To find which of 13 crystals that contain nitrogen reached a minimum direct gap of 0.9 eV, within 0.1 eV, candidates were calculated singly with PBE+D3(BJ) in ABINIT 10.8.3. For each candidate, the formation energy was known from previous calculations. These values are collected in the following table.

| candidate | structure | formation energy (eV/atom) |
|---|---|---|
| SiPbN2 | P3m1 | -0.1578 |
| Al2GaB3N6 | Cm | -0.7998 |
| InH4NF4 | I4/mcm | -1.5694 |
| GaBPN | P-6m2 | -0.0729 |
| Al2GaB3N6 | Amm2 | -0.6828 |
| Al4PN3 | P-6m2 | -0.0913 |
| B4AsN3 | P-6m2 | 0.2092 |
| B2PN | P-6m2 | 0.1582 |
| Ga4PN3 | P-6m2 | 0.3352 |
| Al2B2PN3 | P-6m2 | -0.3143 |
| SiGeN2 | P3m1 | -0.5299 |
| AlB3PN3 | Pmm2 | -0.5294 |
| B4PN3 | P-6m2 | -0.2618 |

Previous calculations on crystals that contain nitrogen had shown a tendency for the minimum direct gap to be smaller when the formation energy was higher. That tendency guided which candidate came next.

The search began with Ga4PN3, which gave 0.2 eV.

The result fell short, so a crystal with a lower formation energy came next. GaBPN, at -0.0729 eV/atom, gave 0.9 eV.

That was close enough to 0.9 eV, so this crystal was the one the search had been looking for. It took two runs.